Matching a target band gap among crystals of two elements

This search looked for a crystal among 10 crystals of two elements whose band gap came to 6.0 eV within 0.1 eV, calculating each candidate in turn with B3PW91 in PySCF 2.15.1. The geometries used here came from an earlier relaxation with rev-vdW-DF2.

The candidates and their known values of mean atomic mass were as follows.

| candidate | mean atomic mass (u) |
|---|---|
| WTe2 (P6_3/mmc) | 146.3 |
| BN (P-6m2) | 12.4 |
| WS2 (P6_3/mmc) | 82.7 |
| GeSe (Pnma) | 75.8 |
| GaN (P-6m2) | 41.9 |
| SnSe (Pnma) | 98.8 |
| WSe2 (P6_3/mmc) | 113.9 |
| MoTe2 (P6_3/mmc) | 117.0 |
| SnS (Pnma) | 75.4 |
| AlN (P-6m2) | 20.5 |

Earlier results for crystals of two elements had shown that those with a higher mean atomic mass mostly had a smaller band gap. This guided the choice of candidates.

The first candidate, WTe2, gave a band gap of 1.7 eV. Since the value was below the target, the search moved to a lower mean atomic mass with BN, at 12.4 u, which gave 6.0 eV. This crystal was the one sought, and no further candidates were examined.